Choosing the strain along [1-100] under uniaxial stress at which NaInSe2 (R-3m) attains a required volume per atom

We want the strain along [1-100] under uniaxial stress at which NaInSe2 (R-3m) has a volume per atom of 23.93 Å³, within 0.02 Å³. To find it, runs are made with PBEsol in VASP 6.6.1. The choice of settings is limited to -1.2, 0, +1.2 and +2.4 %, and no further values can be calculated.

A first calculation at 0 % yields 23.80 Å³. The current value is too low. It is known that stretching a crystal usually gives it more volume, so the appropriate next step is +2.4 %, for which the value is 24.07 Å³. A straight line through the last two runs reaches the target at about +1.2 %. The nearest available setting is +1.2 %, which gives 23.93 Å³. Since this is close enough to 23.93 Å³, the search ends at this point.